A search for a wanted minimum direct gap among crystals that contain palladium

The task is to find, among 10 crystals that contain palladium, a crystal with a minimum direct gap of 1.092 eV. The tolerance is 0.040 eV. The calculations use r2SCAN in the unnamed code, one candidate at a time.

The mean atomic mass of all candidates is already available. It is listed below.

| candidate | mean atomic mass (u) |
|---|---|
| Li2PdSe2 (Immm) | 56 |
| Ti2AlPd2P (R3m) | 61 |
| YPdBi (half-Heusler) | 135 |
| Cs2PdC2 (P-3m1) | 79 |
| Ba2PdO3 (Immm) | 72 |
| Nb2Pd3S8 (Pbam) | 59 |
| Na2PdC2 (P-3m1) | 35 |
| Nb2Pd3Te8 (Pbam) | 117 |
| CePdSn (half-Heusler) | 122 |
| Hf4PdPt3Ge4 (P-43m) | 141 |

Within crystals that contain palladium, crystals with a higher mean atomic mass mostly show a smaller minimum direct gap. This comes from earlier results. It guides which candidate we try.

YPdBi is the first candidate. It gives a minimum direct gap of 0.181 eV. The value is too low. We therefore choose a crystal with a lower mean atomic mass. That crystal is Ba2PdO3, with 72 u. It gives 0.809 eV. A linear estimate from the last two results points to a mean atomic mass of about 44 u. The closest remaining candidate is Na2PdC2, with 35 u. Its result is 1.089 eV. The result lies within the tolerance. So this is the crystal sought.